### A screen of crystals that contain bismuth by Young's modulus

Here the question is which of 12 crystals that contain bismuth gives a Young's modulus of 251 GPa. A deviation of 8 GPa is allowed. The Young's modulus is calculated candidate by candidate, using PBEsol in VASP. The table below shows the mean nearest-neighbour distance for each candidate. These values come from earlier calculations.

| candidate | structure | mean nearest-neighbour distance (Å) |
|---|---|---|
| InNiBi | half-Heusler | 2.75 |
| BiO2 | I4_1/amd | 2.22 |
| BiSb3 | Fm-3m | 3.28 |
| Al2InBiP2 | Cm | 2.45 |
| YRuBi | half-Heusler | 2.85 |
| BaLiBi | P6_3/mmc | 3.13 |
| Al3BiO6 | R3 | 1.93 |
| Al6BiSbAs4 | C222 | 2.52 |
| B4BiP3 | Amm2 | 1.99 |
| BiO2 | C2/c | 2.12 |
| NaTi2BiO6 | Fm-3m | 2.09 |
| Na3Bi | Fm-3m | 3.29 |

The choice is guided by earlier results. In crystals that contain bismuth, the mean nearest-neighbour distance and the Young's modulus mostly move in opposite directions. A larger mean nearest-neighbour distance points to a lower Young's modulus.

First comes YRuBi. Its result is 98 GPa.

The result is below the target. A crystal with a smaller mean nearest-neighbour distance is needed. Al3BiO6 has a mean nearest-neighbour distance of 1.93 Å, and it gives 247 GPa.

The value lies within the tolerance. The crystal we wanted has been found.